The biaxial strain in the (11-20) plane at which CaMgO2 (R-3m) reaches a given strain normal to the plane

At which biaxial strain in the (11-20) plane does the strain normal to the plane of CaMgO2 (R-3m) reach 0.632 %, within 0.100 %? Calculations with PBEsol in VASP 6.6.1 answer this. We are restricted to the settings -2, -1, +1 and +2 %, since these are the only ones for which calculations can be run.

At +1 %, the starting point, the result is -0.600 %. The value so far is too low. Since a crystal that is stretched in a plane usually gets thinner across it, the next setting lies on the side that corrects this, and it is -1 %. It gives 0.639 %. The target of 0.632 % is thus met within the tolerance, and the search ends. Exactly 0.632 % would lie, by interpolation between the runs, at about -0.99 %.